**Finding the strain along [001] under uniaxial stress at which Co3Ni2Si10 (C2/m) attains a chosen uniaxial stress**

I sought the strain along [001] under uniaxial stress at which the uniaxial stress of Co3Ni2Si10 (C2/m) reaches -6.70 GPa within 0.60 GPa, using r2SCAN calculations in the unnamed plane-wave code. Calculations can be carried out only at the following settings: -2, -1, +1 and +2 %.

The first run, at -1 %, gave -3.18 GPa.

It is known that more stretching needs more tensile stress. As my value so far was too high, I moved to -2 %, where the calculation gave -6.42 GPa. With this value inside the tolerance, I stopped the search after two runs in total.